The task here is to find the biaxial strain in the (0001) plane at which the density of GaBN2 (P3m1) comes to 5.258 g/cm³, within 0.020 g/cm³. We answer it by calculation with LDA in SIESTA 5.4.2. We are restricted to the settings -2, -1, 0, +1 and +2 %, since these are the only ones for which calculations can be run.

A first calculation at -1 % yields 5.436 g/cm³. It helps here to recall that stretching a crystal usually lowers its density. The value obtained so far is too high, so the next run uses +1 %, on the side this indicates, and yields 5.255 g/cm³. The result meets the target of 5.258 g/cm³ within the tolerance, which ends the search after two runs. Exactly 5.258 g/cm³ would lie, by interpolation between the runs, at about +0.97 %.